### Screening crystals that contain aluminium for a target phonon-limited resistivity at 300 K

Calculations with PBEsol in the unnamed plane-wave code are used to identify which of 9 crystals that contain aluminium has a phonon-limited resistivity at 300 K of 15 μΩ cm, within 1 μΩ cm. The candidates are treated one at a time.

Values of the Drude plasma energy, known from earlier calculations, are tabulated below for all candidates.

```
candidate          Drude plasma energy (eV)
Al3CoNi2 (P-3m1)                       5.62
AlRu (WC type)                         7.24
Al4CuRh (I422)                         6.31
Al2CoRu (Heusler)                      5.67
TaAlCoPt (P4mm)                        4.50
AlCu2 (Cmcm)                           7.81
AlRu (NiAs type)                       7.27
Al3CoAg (P3m1)                         4.58
Ti2Al (P6_3/mmc)                       3.29
```

In earlier results for crystals that contain aluminium, the Drude plasma energy and the phonon-limited resistivity at 300 K mostly move in opposite directions: a higher Drude plasma energy goes with a lower phonon-limited resistivity at 300 K. This is used to select candidates. Starting with Al3CoAg, the calculation gives a phonon-limited resistivity at 300 K of 8 μΩ cm. As the value falls short of the target, the next candidate is chosen with a lower Drude plasma energy. This is TaAlCoPt (4.50 eV), which yields 16 μΩ cm. This crystal is the one looked for, and no further candidates need to be examined.